# Screening of crystals that contain sulfur for a specified band gap

Which of the 14 crystals that contain sulfur has a band gap of 2.860 eV, within 0.100 eV? To answer this, candidates were calculated one after another with MS2 in GPAW 26.7.0. All calculations were carried out on structures relaxed beforehand with PBEsol.

For each candidate the mean atomic mass is already available, and the values are listed below.

```
candidate     structure  mean atomic mass (u)
RbYS2              R-3m                  59.6
ZrHfS4           P4/nbm                  66.3
MgZn2CdSe2S2       P3m1                  61.2
GaCuS2         P6_3/mmc                  49.3
Zn5PbS6            P3m1                  60.5
Cu2SO             P-4m2                  43.8
Zn5HgS6            P3m1                  60.0
Li3TaS4           P-43m                  41.3
MnS                R-3m                  43.5
Co4SbAs3S4           R3                  59.2
Cu2AuAsS4         P-42m                  65.9
ZnSO4             F-43m                  26.9
ZrSO              P2_13                  46.4
Ge3TeSeS           P3m1                  76.1
```

Earlier data for crystals that contain sulfur suggest that the mean atomic mass and the band gap vary in opposite directions: where the mean atomic mass is higher, the band gap is mostly smaller. The choice of candidates followed this pattern.

For the first candidate, Cu2AuAsS4, the calculation gave 0.000 eV.

Since the value was too low, Li3TaS4 was calculated next, its mean atomic mass of 41.3 u being lower. The result was 3.510 eV.

A linear estimate based on the two latest results puts the target near a mean atomic mass of 45.9 u. The nearest remaining candidate is ZrSO, with 46.4 u, which yielded 2.826 eV.

As the value lies within the tolerance, this is the crystal sought, found after three runs.